## Finding the biaxial strain in the (100) plane at which CoPtSiGe (Pm) reaches a target density

Using PBEsol in VASP 6.6.1, we search for the biaxial strain in the (100) plane at which the density of CoPtSiGe (Pm) equals 10.56 g/cm³ within 0.03 g/cm³. In this exercise, calculations are limited to -1.5, 0, +1.5 and +3 %.

At -1.5 %, the first calculation gives 10.90 g/cm³. We move to +1.5 %, since the value so far is too high and stretching a crystal usually lowers its density. This run gives 10.55 g/cm³. We are within the tolerance now, so the search stops here after two runs. For exactly 10.56 g/cm³, interpolating between the runs gives a setting of about +1.41 %.